**Matching a set minimum direct gap for TaAlO4 (Pbcn) by varying the biaxial strain in the (010) plane**

To find the biaxial strain in the (010) plane giving TaAlO4 (Pbcn) a minimum direct gap of 3.350 eV (tolerance 0.005 eV), a series of PBE calculations was carried out in SIESTA 5.4.2. All structures used here had previously been relaxed with PBEsol. Runs can be carried out at -1.6, -0.8, 0, +0.8 and +1.6 %, and nowhere in between.

The search begins at 0 %, which gives 3.375 eV. This is too high, and a single run does not show which way to move, so a second run is made at -1.6 %. It gives 3.325 eV.

On a linear estimate from the two latest runs, the target lies near -0.80 %. The nearest setting is -0.8 %, giving 3.352 eV. The result is within the tolerance, and no further runs are needed.